10 crystals of two elements are candidates. Target density: 11.2 g/cm³, within 0.2 g/cm³. Each is calculated in turn with SevenNet-0 in SevenNet. The candidates, with mean atomic mass as already known:

```
candidate         mean atomic mass (u)
IrSi2 (fluorite)                  82.8
TaS (NiAs type)                  106.5
CuBr (Pa-3)                       71.7
TaP (WC type)                    106.0
LaZn (CsCl type)                 102.1
FeCo4 (C2/m)                      58.3
MnP (Pnma)                        43.0
CdS (wurtzite)                    72.2
TaN (I4_1md)                      97.5
Co2Pb3 (P-4c2)                   147.9
```

In earlier results for crystals of two elements, the density is mostly higher when the mean atomic mass is higher. This is used to pick candidates. Start with MnP. Its density is 6.0 g/cm³. That is too low, so the next candidate has a higher mean atomic mass: IrSi2, with 82.8 u. It gives 8.8 g/cm³. Linear estimate from the last two results: mean atomic mass about 116.9 u. Closest remaining is TaS, at 106.5 u, giving 11.5 g/cm³. By a straight line through the last two points, the target lies near 103.9 u in mean atomic mass. LaZn (102.1 u) is nearest and gives 6.4 g/cm³. The value lies below the target, and a candidate with a higher mean atomic mass is taken: TaP (106.0 u), which gives 11.1 g/cm³. It is within tolerance, so this is the crystal sought.